Tuning the mean nearest-neighbour distance of La2ZnPd2Sn (Pc) by varying the biaxial strain in the (100) plane

The aim was a mean nearest-neighbour distance of 2.6846 Å for La2ZnPd2Sn (Pc), within 0.0040 Å, by varying the biaxial strain in the (100) plane. Calculations used r2SCAN in the unnamed plane-wave code. Only -2.4, -1.2, 0, +1.2 and +2.4 % are available as settings for the runs.

At +2.4 %, the result is 2.7640 Å. It is known that stretching a crystal usually moves its atoms apart. The result so far was too high, so the next setting was +1.2 %. This gave 2.7325 Å. The step was in the right direction but too short. A run at 0 % gives 2.7103 Å. The linear estimate is -1.4 %. The nearest setting we can use is -1.2 %. It gives 2.6953 Å. A straight line through the last two runs points to about -2.1 %. The run at -2.4 %, the nearest setting, gives 2.6830 Å. This meets the target within the tolerance. The search required five runs.